For Ba2HfTiO6 (P4/mmm), we search for the shear strain between [110] and [001] that brings the minimum direct gap to 1.884 eV within 0.007 eV. Each run is a PBEsol calculation in VASP. The choice is limited to 0, +1.2, +2.4 and +3.6 %. Runs at other settings are not possible.

We start at +2.4 % and obtain 1.901 eV. Since the result is too high and the direction is not yet known, a second run follows at 0 %, giving 1.956 eV. Drawing a straight line through the last two results, we expect the target at about +3.1 %. The nearest setting we can use is +3.6 %, and it gives 1.865 eV. Settings +2.4 % and +3.6 % bracket the target of 1.884 eV, but neither result lies within the tolerance, and there is no available setting between them. The best we can report is +2.4 %, which gave 1.901 eV. Linear interpolation between the two places the target at about +3.0 %.